I wanted to find, among 10 crystals of the CsCl type, one with a product of resistivity and mean free path of 10.878 ×10⁻¹⁶ Ω m² give or take 0.500 ×10⁻¹⁶ Ω m². Each candidate was calculated in turn with PBEsol in VASP 6.6.1. Here is the volume per atom for each candidate, taken from earlier calculations:

| candidate | volume per atom (Å³) |
|---|---|
| MgPd | 15.56 |
| TaV | 15.36 |
| KBa | 65.08 |
| YCu | 20.06 |
| WMo | 15.52 |
| CaPd | 20.91 |
| ZnCu | 12.38 |
| AlRh | 13.13 |
| VRu | 13.10 |
| BePd | 10.96 |

In earlier results for crystals of the CsCl type, the ones with a larger volume per atom mostly had a larger product of resistivity and mean free path, which is what I used here.

First I calculated WMo and got 6.946 ×10⁻¹⁶ Ω m². The value is too low, so CaPd is tried next for its larger volume per atom of 20.91 Å³. It gives 16.264 ×10⁻¹⁶ Ω m². Linearly, the last two results point to a volume per atom of about 17.79 Å³. The nearest remaining crystal is MgPd with 15.56 Å³. It comes out at 8.050 ×10⁻¹⁶ Ω m². That is too low. The next candidate has a larger volume per atom. It is YCu, at 20.06 Å³, and it gives 11.159 ×10⁻¹⁶ Ω m². So this crystal is the answer, after four runs.